**Which of the crystals with the cubic Laves structure has the wanted density**

Which of 11 crystals with the cubic Laves structure has a density of 4.521 g/cm³, within 0.400 g/cm³? The density is calculated for one candidate at a time with PBE in VASP. Each candidate is listed below with its mean atomic mass, which is already known.

| candidate | mean atomic mass (u) |
|---|---|
| AlO2 | 20 |
| HgSb2 | 148 |
| AsSe2 | 78 |
| Ti2Si | 41 |
| InO2 | 49 |
| NbCu2 | 73 |
| Au2Pb | 200 |
| SnO2 | 50 |
| AuRh2 | 134 |
| Tm2Ta | 173 |
| K2Ta | 86 |

The choice is guided by earlier results for crystals with the cubic Laves structure. In these, a higher mean atomic mass mostly comes with a higher density.

1. The first run is for AlO2. Its density is 3.220 g/cm³.
2. Too low. Ti2Si is chosen next for its higher mean atomic mass of 41 u. The result is 4.252 g/cm³.

This crystal is the one sought. The search ends.